For GaGeSbTe4 (single layer), the film height is to be brought to 10.274 Å, within 0.020 Å, by choosing the biaxial strain in its plane. Calculations with PET-OMAD-S in UPET 0.3.1 at different settings settle the question. Calculations are available only at 0, +1.2, +2.4 and +3.6 %, so the answer has to be chosen from among these settings.

A first calculation at 0 % yields 10.424 Å.

We started at one end of the available settings, and the value there is too high. Only the settings on the opposite side can help, so the next run uses +1.2 % and yields 10.277 Å.

The search is finished after two runs, since 10.277 Å at +1.2 % meets the target of 10.274 Å.